## On the choice of strain along [001] under uniaxial stress for a specified band gap in Na2H2SO (Pm)

For Na2H2SO (Pm), the strain along [001] under uniaxial stress is sought at which the band gap equals 3.06 eV within a tolerance of 0.01 eV. The calculations use WC in Quantum ESPRESSO 7.5. All calculations use structures relaxed beforehand with LDA. At settings other than -0.8, 0, +0.8 and +1.6 %, no runs could be done.

The search begins at +0.8 %, where the result is 2.97 eV.

As the value is too low and its dependence on the setting is not yet known, a second calculation is performed at -0.8 %. It yields 3.06 eV.

This lies within the tolerance, and the search ends after two runs.